Picking a crystal with a set band gap from crystals of space group R3m

This brief searches 14 crystals of space group R3m for one whose band gap is 2.589 eV, to within 0.100 eV. Each candidate is calculated in turn with PBEsol, using PySCF. Before these calculations, all structures were relaxed with PBE.

The known values of the mean atomic mass for all candidates are as follows.

| candidate | mean atomic mass (u) |
|---|---|
| Sn4Te3S5 | 85 |
| Sn4Se3S5 | 73 |
| CsNbO3 | 55 |
| GeTe | 100 |
| CdHgS2 | 94 |
| Si2Ge2Sn | 64 |
| AlInP2 | 51 |
| Hg2SeS | 128 |
| RbTaO3 | 63 |
| GaInSb2 | 107 |
| AlIn3AsN3 | 61 |
| AlIn3AsP3 | 67 |
| Cs2InTlCl6 | 80 |
| AlBSbAs | 59 |

The choice here is guided by earlier results for crystals of space group R3m: a higher mean atomic mass mostly comes with a smaller band gap.

Calculating CsNbO3 first gives a band gap of 3.185 eV.

Since the value is too high, we turn to Si2Ge2Sn, with a higher mean atomic mass of 64 u. The result is 0.000 eV.

A linear estimate from the last two results places the target near a mean atomic mass of 57 u. The closest remaining candidate is AlBSbAs (59 u), which yields 0.624 eV.

No match was found. The expected mean atomic mass lies between 55 u and 59 u, based on the results collected and on the rule that steered the search. None of the candidates not yet tried falls inside this interval. The one that came closest was CsNbO3, with 3.185 eV.